For SiGeO4 (P2_1/c), the strain along [100] under uniaxial stress is adjusted until the transverse strain comes to -0.281 %, within 0.030 %. The transverse strain is calculated with rigid-ion Morse in LAMMPS 22 Jul 2025. Runs are available only at -1, -0.5, +0.5 and +1 %.

Run one is at -1 % and gives 0.283 %. So far the result is too high. Because a crystal that is stretched in one direction usually shrinks across it, the search moved to -0.5 %. That run gave 0.142 %.

A straight line through the last two results meets the target near +1.00 %. The run at +1 % gives -0.268 %. No further runs are needed. The tolerance is met.